I wanted to know at which pressure the lattice parameter a of Al4Sb2PN (R3m) would come to 3.877 Å, within 0.003 Å. This was worked out with PBEsol calculations in the unnamed code. Because runs were possible at 0, 0.5, 1 and 2 GPa only, the search was restricted to this set of settings.

At 0 GPa, the first calculation gave 3.904 Å. At this point the value was too high. From physics, pressure usually shortens the lattice parameters. Following this, 0.5 GPa was run next and gave 3.891 Å.

A linear estimate from the last two runs put the target at about 1.04 GPa. The closest setting available was 1 GPa, and the run there gave 3.878 Å. This was close enough to 3.877 Å: 1 GPa gave 3.878 Å, and the search was finished after three runs.